# Crystals of space group R-3: screening by band gap

The band gap of 12 crystals of space group R-3 is calculated one candidate at a time, with PBEsol in the unnamed code, until one comes within 0.20 eV of 1.99 eV.

The mean nearest-neighbour distance of each candidate, known from earlier calculations, is listed in the following table.

```
candidate	mean nearest-neighbour distance (Å)
YCu3S3	2.3510
Y3Au4	2.8749
MgGeSe3	2.5649
HfCdO3	2.0769
ZnSnF6	1.9877
Sr2LaRuO6	2.1043
GaCuC2O6	1.4540
TiFeO3	1.9196
Lu2CdSiO6	1.9227
MgSiO3	1.8171
Al3GaO6	1.8653
CaLa2SiO6	1.9675
```

Earlier results for crystals of space group R-3 show that a larger mean nearest-neighbour distance mostly goes with a smaller band gap. This tendency guided the choice of candidates.

Starting with MgGeSe3, the calculated value is 0.00 eV.

Since the result is too low, Sr2LaRuO6 is chosen next for its smaller mean nearest-neighbour distance of 2.1043 Å. Its calculated value is 0.24 eV.

This result is too low, so a crystal with a smaller mean nearest-neighbour distance is taken next: MgSiO3, with 1.8171 Å. It gives 6.02 eV.

A straight line through the last two results puts the target at a mean nearest-neighbour distance of about 2.0173 Å. Of the remaining candidates, ZnSnF6 comes nearest, with 1.9877 Å, and gives 3.75 eV.

By a straight line through the last two points, the target corresponds to a mean nearest-neighbour distance of about 2.1200 Å. HfCdO3, with 2.0769 Å, is the closest of the remaining crystals and gives 2.95 eV.

The search ended without a result. On the evidence of the computed values and the rule that guided the selection, the sought crystal would have a mean nearest-neighbour distance between 2.0769 Å and 2.1043 Å, but none of the remaining untried candidates falls within that range. The closest value obtained was that of HfCdO3, at 2.95 eV.